Our question concerns WMoSe2S2 (Pm): what biaxial strain in the (001) plane brings its mean nearest-neighbour distance to 2.460 Å, give or take 0.002 Å? To find out, we run GFN1-xTB calculations in tblite 0.8.0. For this task, the runs have been set up at -1.5, 0, +1.5 and +3 % and at no other settings.

A first run at 0 % gives a value of 2.469 Å.

Since the value is too high and stretching a crystal usually moves its atoms apart, there is no need to test settings on the other side. The next run, at -1.5 %, produces 2.459 Å.

This result is within the tolerance, which completes the search.